Selecting from films that contain nitrogen by minimum direct gap

Exercise: search 14 films that contain nitrogen for a minimum direct gap of 0.724 eV. The tolerance is 0.070 eV. We calculate one candidate at a time with PBEsol in the unnamed plane-wave code. Before starting, we collect the mean nearest-neighbour distance of each candidate. These results come from earlier calculations and appear in the table below.

| candidate | crystal structure | film | mean nearest-neighbour distance (Å) |
|---|---|---|---|
| Sr2NF(001) | Fd-3m | 7.9 Å | 2.53 |
| AlAsN2O(010) | Cc | 11.6 Å | 1.73 |
| Li2SnN2(11-20) | P-3m1 | 8.1 Å | 2.06 |
| ScInN2(010) | C2/m | 6.5 Å | 2.12 |
| AcN(10-10) | wurtzite | 7.3 Å | 2.37 |
| In3AsPN(11-20) | P3m1 | 4.0 Å | 2.30 |
| Hf2N2O(100) | C2/m | 11.1 Å | 2.07 |
| Ca2PN3(001) | Cmce | 16.8 Å | 1.88 |
| Ca2VN3(001) | C2/c | 5.7 Å | 1.94 |
| Si3N4(0001) | P6_3/m | 7.3 Å | 1.68 |
| CdCN2(11-20) | R-3m | 15.9 Å | 1.50 |
| Y2GaInN4(11-20) | R-3m | 6.7 Å | 2.10 |
| In6PN5(10-10) | P31m | 10.9 Å | 2.15 |
| B2PN(11-20) | P3m1 | 10.1 Å | 1.63 |

Among films that contain nitrogen, a larger mean nearest-neighbour distance mostly goes with a smaller minimum direct gap. This is known from earlier results. It helps us choose the next candidate.

The first candidate is CdCN2(11-20). Its minimum direct gap comes out as 2.242 eV.

That value is too high. A larger mean nearest-neighbour distance should help, so we try Li2SnN2(11-20) (2.06 Å). The result is 0.712 eV.

The result agrees with the target 0.724 eV within the tolerance. The search ends with this crystal after two runs.